The strain along [111] under uniaxial stress is adjusted until the volume per atom of BeSe (zinc blende) lies within 0.02 Å³ of 17.06 Å³. Each run uses PBEsol as implemented in GPAW 26.7.0. The calculations are available only at the following settings: -1.5, -0.75, 0, +0.75 and +1.5 %.

A first calculation is made at +1.5 %. It yields 17.15 Å³.

The last result was too high. The correction follows from the fact that stretching a crystal usually gives it more volume. The next run was made at +0.75 %. This gave 17.06 Å³. With this result, the target of 17.06 Å³ is met within the tolerance. The search is complete.